**Searching among crystals that contain tin for a chosen bulk modulus**

A bulk modulus of 32 GPa, within 7 GPa, is the target. The 13 candidates are crystals that contain tin, and each is calculated individually with r2SCAN+D3(BJ)-ATM in the unnamed code. The mean nearest-neighbour distance of each candidate is known from earlier calculations. The following table lists these values.

| candidate | structure | mean nearest-neighbour distance (Å) |
|---|---|---|
| Ge3Sn3As8 | R-3m | 2.5570 |
| SiSn | Pmm2 | 2.5536 |
| MgZnSnO4 | Imma | 2.0003 |
| SnSiO4 | F-43m | 1.6558 |
| Zn2SnO4 | spinel | 2.0069 |
| Si3SnO8 | Immm | 1.7954 |
| SnSeS | P3m1 | 2.6289 |
| Mg3ZnSn2O8 | R-3m | 1.9981 |
| Ge3Sn3N8 | R-3m | 1.9694 |
| Mg2SnO4 | spinel | 1.9963 |
| MgZn3Sn2O8 | R-3m | 2.0029 |
| HfSiGeSnO8 | Imm2 | 1.8564 |
| SiGeSn2O8 | Imm2 | 1.8529 |

Earlier results for crystals that contain tin point to a relation between mean nearest-neighbour distance and bulk modulus. A larger mean nearest-neighbour distance mostly comes with a lower bulk modulus. The search is guided by this relation. The first calculation is for Ge3Sn3N8. It yields a bulk modulus of 214 GPa. Since the result is too high, SnSeS is chosen next for its larger mean nearest-neighbour distance of 2.6289 Å. It yields 32 GPa. This crystal is therefore the one that was sought.